Among 9 crystals of space group P4/mmm, one with a net spin moment per atom of 0.23 μB, within 0.04 μB, is wanted. The calculations are done with rev-vdW-DF2 in VASP, candidate by candidate. For the structure relaxation, PBEsol was used, which is not the method behind the values shown here. We start from the density of states near the Fermi level of each candidate, which earlier calculations have already provided:

```
candidate,DOS within 0.2 eV of the Fermi level (states/eV per atom)
NiAg,1.200
Mn3NiN,0.903
La2AlFeO6,0.258
Al2CoCu,0.475
V2MnCo,0.892
FeCo3,1.107
NiPt,1.565
Co5Si3Ge2,0.661
La2AlRuO6,0.343
```

Earlier results for crystals of space group P4/mmm show that those with a higher density of states near the Fermi level mostly have a larger net spin moment per atom. We use this to guide the choice of the next candidate. For FeCo3, the first candidate, the calculated net spin moment per atom is 1.79 μB. Since the result is above the target, we look for a lower density of states near the Fermi level. La2AlFeO6, at 0.258 states/eV per atom, gives 0.22 μB. This result meets the tolerance, so this crystal is the one we wanted.